Using UPET with PET-OMat-S, candidates among 14 crystals of space group P-6m2 that contain tin are calculated one by one until one has a maximum zone-centre phonon frequency without LO shift of 358.65 cm⁻¹, within 10.00 cm⁻¹.

Candidates with their known mean atomic mass:

```
candidate   mean atomic mass (u)
Li2Y2MgSn                   55.8
Mn6AlSn                     59.4
Mn6InSn                     70.4
Cu2SnSb                     91.9
NiCuSn2                     89.9
LaCeRu2Sn2                 119.8
Cr4AlSnC2                   47.2
Al2AgPdSn2                  84.3
Mn6GaSn                     64.8
In2AgAuSn2                 128.7
SrAlSn                      77.8
AgSn2Bi2Sb                 147.5
InAg9Sn2                   110.3
Ag2AuSn                    132.9
```

Earlier results for crystals of space group P-6m2 that contain tin show that those with a higher mean atomic mass mostly have a lower maximum zone-centre phonon frequency without LO shift. This guides the choice. First candidate: Cu2SnSb, with a maximum zone-centre phonon frequency without LO shift of 217.19 cm⁻¹. The result is below target. Next comes Mn6AlSn, whose mean atomic mass is lower at 59.4 u, and it gives 301.53 cm⁻¹. The result lies below the target. The next candidate therefore has a lower mean atomic mass: Cr4AlSnC2, at 47.2 u, which gives 636.15 cm⁻¹. Linear estimate: target at a mean atomic mass near 57.3 u. Of the remaining candidates, Li2Y2MgSn at 55.8 u comes closest. Result: 364.55 cm⁻¹. That matches. Search done after four runs.